We are looking among 11 crystals of three elements for one with a volume per atom of 15.21 Å³, give or take 0.80 Å³. Each candidate is calculated separately with PBE in VASP 6.6.1.

The mean atomic mass of each candidate is already known and listed here.

```
candidate  structure  mean atomic mass (u)
Nb2PdSe5      I4/mmm                 85.89
Bi3Te2S         P3m1                152.37
Lu3HfBe4       Im-3m                 92.43
Ge2TeO4        P-4m2                 48.12
Zn4SeS3        P-43m                 54.58
WMoGe4        P4/mmm                 95.05
BaHf3H2       I4/mmm                112.47
CrMo3Si8      P4/mmm                 47.04
ZrSiO4      I4_1/amd                 30.55
Lu2SiF2        P-3m1                 83.20
Tb2PbF        P6/mmm                136.01
```

We can use what is known for crystals of three elements. In earlier results, those with a higher mean atomic mass mostly had a larger volume per atom, so that is how we pick.

1. We start with Tb2PbF: 32.56 Å³.
2. Too high, which points to a lower mean atomic mass. Zn4SeS3, at 54.58 u, gives 21.03 Å³.
3. That is too high, so the next pick has a lower mean atomic mass: ZrSiO4, at 30.55 u. It gives 11.19 Å³.
4. A linear estimate through the last two points suggests a mean atomic mass near 40.37 u. CrMo3Si8, with 47.04 u, is the nearest candidate left, and it gives 13.21 Å³.
5. That is too low, so the next pick has a higher mean atomic mass: Ge2TeO4, at 48.12 u. It gives 15.15 Å³.

That matches the target 15.21 Å³ within the tolerance, so this is the crystal we wanted.